# Mean nearest-neighbour distance of SnPb2Se3 (I4/mmm) as a function of pressure, and where it meets the target

At what pressure does the mean nearest-neighbour distance of SnPb2Se3 (I4/mmm) come to 2.9773 Å, within 0.0030 Å? The runs below, done with PBEsol in Quantum ESPRESSO 7.5, answer this. Keep in mind that we can run it at 0, 1, 2 and 4 GPa, and at no other setting.

Starting at 0 GPa, the result was 2.9943 Å. The value so far is too high. Since pressure usually brings the atoms closer together, the next setting belongs on the side that corrects this, so I tried 2 GPa, which gives 2.9595 Å. Going by a straight line through the last two points, the target should be reached near 1.0 GPa. The nearest available setting, 1 GPa, gave 2.9763 Å. With 2.9763 Å at 1 GPa, the target is met. In all, this took three runs.